Locating the strain along [1-100] under uniaxial stress at which WMoSe2S2 (P-6m2) reaches a target density

We search for the strain along [1-100] under uniaxial stress at which the density of WMoSe2S2 (P-6m2) reaches 7.102 g/cm³ within 0.007 g/cm³, using r2SCAN+D3(BJ)-ATM calculations in the unnamed plane-wave code. The available settings are limited to -0.75, 0, +0.75 and +1.5 %.

At 0 %, the first calculation yields 7.146 g/cm³. So far the result is too high. From physics, stretching a crystal usually lowers its density. This points to +0.75 %, and the run gives 7.114 g/cm³.

A further step in the same direction, to +1.5 %, gives 7.081 g/cm³. No setting meets the tolerance. The target of 7.102 g/cm³ lies between the results for +0.75 % and +1.5 %, which are neighbouring settings, but neither result falls within the tolerance. The closer of the two is +0.75 %, with 7.114 g/cm³. A linear interpolation between the two results reaches the target at about +1.02 %.